Matching a target ionisation energy within a set of films with (11-20) faces

We want to find, among 12 films with (11-20) faces, one whose ionisation energy is 5.016 eV to within 0.060 eV. Each candidate is calculated in turn with PBEsol in CP2K. The crystal structures used here had been relaxed beforehand with PBE.

Earlier calculations already give the band gap of each candidate, as listed in the table below.

```
candidate	crystal structure	film	band gap (eV)
MgZn4S5(11-20)	–	8 Å, S at the surface	2.5
AlAgO2(11-20)	R-3m	5.8 Å	1.4
ScAlGaN3(11-20)	P3m1	9.2 Å	1.1
Al2TeC(11-20)	R3m	5.5 Å	0.2
AlIn4Sb3N2(11-20)	R3m	4.1 Å	1.0
La2LuYO6(11-20)	P3m1	7.6 Å	2.9
LiCuHBr(11-20)	R3m	3.8 Å	2.9
Al3GaPN3(11-20)	P3m1	6.6 Å	1.4
AlN(11-20)	wurtzite	9.4 Å	2.9
HgCdTe2(11-20)	R3m	4.7 Å	1.6
MgPbSeS(11-20)	R3m	8.1 Å	1.8
Ge3Sn(11-20)	R3m	8.5 Å, H-capped	0.6
```

The choice is guided by a pattern seen in earlier results for films with (11-20) faces: a larger band gap mostly comes with a higher ionisation energy.

For AlAgO2(11-20), the first candidate, the calculation yields 5.524 eV.

Because the result is too high, we choose Ge3Sn(11-20) next, whose band gap of 0.6 eV is smaller. Its value is 4.458 eV.

Fitting a straight line through the two most recent results gives a band gap of about 1.0 eV, and the nearest remaining candidate, AlIn4Sb3N2(11-20) at 1.0 eV, yields 4.982 eV.

That matches the target of 5.016 eV closely enough, and this crystal is the one the search was after.